We sought the biaxial strain in its plane at which the band gap of Hf2Se3S (single layer) reaches 1.149 eV, within 0.030 eV, using SCAN calculations in GPAW 26.7.0. All calculations were carried out on structures that had been relaxed beforehand using PBE. Runs can be carried out only at 0, +1.5, +3 and +6 %, with no intermediate settings.

We began at 0 %, which yields 0.977 eV. With the first run placed at one end of the range of settings and its result too low, all remaining candidates lie on a single side. Among them, +3 % comes next, and it gives 1.327 eV. According to a linear estimate from the last two runs, the target is reached at about +1.5 %. At +1.5 %, the closest available setting, we find 1.161 eV. Since this is within the tolerance, the search is complete after three runs.